### Biaxial strain in the (001) plane as a handle on the strain normal to the plane of MnCuO2 (P-1)

I looked for the biaxial strain in the (001) plane that brings the strain normal to the plane of MnCuO2 (P-1) to -1.0 %, within 0.1 %, using SevenNet-0 in SevenNet. Keep in mind that runs are only possible at -2, -1, +1 and +2 %, so the answer has to be one of those settings.

I started at +1 % and got -0.5 %. The current value is too high, and a crystal that is stretched in a plane usually gets thinner across it. That makes +2 % the sensible next step. It gave -1.0 %. That sits within the tolerance of the target, so no further runs are needed. Total: two runs.